**Dependence of the mean nearest-neighbour distance of Fe5Mo3 (Im-3m) on biaxial strain in the (111) plane**

This section determines the biaxial strain in the (111) plane at which the mean nearest-neighbour distance of Fe5Mo3 (Im-3m) reaches 2.478 Å, within 0.003 Å, using SevenNet-l3i5 calculations in SevenNet. Runs can be carried out at 0, +1.2, +2.4 and +3.6 %, and at no other setting.

Starting at 0 %, the calculation returns 2.537 Å.

The value from the first run, made at the end of the available range, is too high. The search accordingly moves to the settings that remain on one side, beginning with +1.2 %, which gives 2.514 Å.

Following a straight line through the two latest results leads to about +3.1 %. The nearest setting, +3.6 %, produces 2.478 Å.

The result therefore matches the target of 2.478 Å within the tolerance, and no further runs are needed.